**Screening crystals of space group R3 for a target density**

Which of 13 crystals of space group R3 has a density of 6.6 g/cm³, within 0.2 g/cm³? Runs with PBE in VASP 6.6.1 test one candidate at a time.

The mean atomic mass is already known for each candidate:

| candidate | mean atomic mass (u) |
|---|---|
| ScMnBi2O6 | 61 |
| Sc2AlGaS6 | 38 |
| PdPt3BiSb7 | 146 |
| La2RuBiO6 | 68 |
| LaScRu2O6 | 48 |
| Al2GaInO6 | 33 |
| NaLiNb2Se6 | 69 |
| Al4NiPt3 | 94 |
| V3NiSi4 | 40 |
| SrMnFeAsO6 | 37 |
| ScCuSn2O6 | 44 |
| LuScAlInO6 | 46 |
| NaTaAgSbO6 | 53 |

Guide for the search: in earlier results for crystals of space group R3, the density is mostly higher where the mean atomic mass is higher.

The first candidate, SrMnFeAsO6, gives 5.0 g/cm³.

Below the target. Next candidate: ScMnBi2O6, with a higher mean atomic mass of 61 u. Result: 7.6 g/cm³.

A straight line through the last two results puts the target at a mean atomic mass of about 52 u. Closest among those left is NaTaAgSbO6 (53 u), which gives 7.2 g/cm³.

A linear estimate places the target near a mean atomic mass of 41 u. The next candidate is V3NiSi4 (40 u), the closest of those remaining, with a result of 5.2 g/cm³.

A straight line through the last two results puts the target at a mean atomic mass of about 49 u. Of the candidates left, LaScRu2O6 comes nearest with 48 u, and it gives 6.5 g/cm³.

With 6.5 g/cm³, LaScRu2O6 meets the target. The search ends after five runs.